Among 8 crystals that contain iron, one with a quasiparticle mass enhancement of 1.698, within 0.090, was sought. Each candidate was calculated in turn with PBEsol+DMFT in w2dynamics 1.1.5 on the bands of Quantum ESPRESSO 7.5. Relaxed structures were taken from prior PBEsol calculations. The DMFT results are for the paramagnetic state at 600 K.

Values of the maximum instantaneous d-shell moment were available from earlier calculations for all candidates. They are collected in the table below.

```
candidate  structure  max. instantaneous moment of a d shell (μB)
FeRh2Te4         P-1                                         1.95
FeSi          P6/mmm                                         1.80
FeS        NiAs type                                         1.72
Fe4SeS5           C2                                         1.63
FeSnPb          Ima2                                         2.20
GaFe3       P6_3/mmc                                         2.19
FeRu7          Fm-3m                                         2.12
AlFe       CsCl type                                         1.73
```

In earlier results for crystals that contain iron, those with a larger maximum instantaneous d-shell moment mostly also had a larger quasiparticle mass enhancement, and this trend guided the search. The first calculation, for Fe4SeS5, gave a quasiparticle mass enhancement of 1.363. The value fell short of the target, so the search moved to a larger maximum instantaneous d-shell moment, taking FeS (1.72 μB). It gave 1.626. This crystal met the target of 1.698 and was therefore the one sought.